At which biaxial strain in the (0001) plane does the volume per atom of Ga5In2As7 (R3m) reach 26.184 Å³, within 0.060 Å³? We answer this with PBE calculations in VASP 6.6.1. Only the settings -1, 0, +1 and +2 % are available for runs.

The first run, at 0 %, gives 25.427 Å³. So far the result is too low. We know that stretching a crystal usually gives it more volume, so we move to +1 % and get 25.822 Å³. Draw a straight line through the last two results: it hits the target near +1.9 %. The nearest setting we can use is +2 %, and it gives 26.213 Å³. That is close enough to 26.184 Å³, so we stop.

The table below lists all runs described above, in the order in which they were made.

| strain (%) | volume per atom (Å³) |
|---|---|
| 0 | 25.427 |
| 1 | 25.822 |
| 2 | 26.213 |